**A search among crystals that contain cobalt for a given net spin moment per atom**

This search looks among 8 crystals that contain cobalt for one with a net spin moment per atom of 0.251 μB, within 0.030 μB. Candidates are calculated one by one with PBE in VASP 6.6.1. The table below shows the volume per atom for each candidate. The values come from earlier calculations.

| candidate | structure | volume per atom (Å³) |
|---|---|---|
| Y5CoSn3 | P6_3/mcm | 26.2 |
| CrGa2Co3W2 | Pn-3m | 12.9 |
| Fe2CoPd | P-6m2 | 12.7 |
| TiCo2As12 | C2/c | 18.5 |
| Y2CoSb2 | P6_3/mmc | 24.3 |
| ScCoSn | Pnma | 18.3 |
| Y2Mn5Fe6Co6 | R-3m | 12.8 |
| Ta3Al3CoPt2 | P-62c | 15.7 |

We choose candidates using a trend in earlier results for crystals that contain cobalt. In these, the net spin moment per atom is mostly smaller when the volume per atom is larger.

1. Ta3Al3CoPt2 is the first candidate. It gives 0.000 μB.
2. This is too low, so the next candidate has a smaller volume per atom: CrGa2Co3W2, with 12.9 Å³. It gives 0.249 μB.

This crystal is the one we looked for. The search ends here.